The task is to find, among 14 crystals that contain indium, one whose maximum zone-centre phonon frequency without LO shift is 642.5 cm⁻¹, within 20.0 cm⁻¹. Candidates are calculated one after another with PBE+D3 in CP2K.

The candidates and their volume per atom, as found in earlier calculations, are these:

\begin{tabular}{lr}
\hline
candidate & volume per atom (Å³) \\
\hline
InAlSb2 (R3m) & 32.68 \\
InN (wurtzite) & 16.03 \\
GaInTe2 (P-6m2) & 33.93 \\
Ga2InSbP2 (P3m1) & 25.36 \\
AlGaInSb3 (Cm) & 31.70 \\
Sr2Zn4InTl (R-3m) & 23.28 \\
In2SbAs (P3m1) & 32.53 \\
GaInSb2 (P3m1) & 32.85 \\
AlGaIn2O6 (R3) & 11.18 \\
In2Pb2O5 (Ima2) & 16.88 \\
In2BP3 (I-4m2) & 20.52 \\
InAs (wurtzite) & 29.15 \\
Al3InSb2As2 (Pmm2) & 27.79 \\
GaInS2 (R3m) & 24.19 \\
\hline
\end{tabular}

Earlier results for crystals that contain indium point to a trend. A larger volume per atom mostly comes with a lower maximum zone-centre phonon frequency without LO shift, so we pick candidates accordingly. For GaInS2, the first crystal calculated, the maximum zone-centre phonon frequency without LO shift is 322.5 cm⁻¹. That's too low, so next is a crystal with a smaller volume per atom: AlGaIn2O6, at 11.18 Å³. It gives 641.3 cm⁻¹. The value is within the tolerance, so the search ends with this crystal after two runs.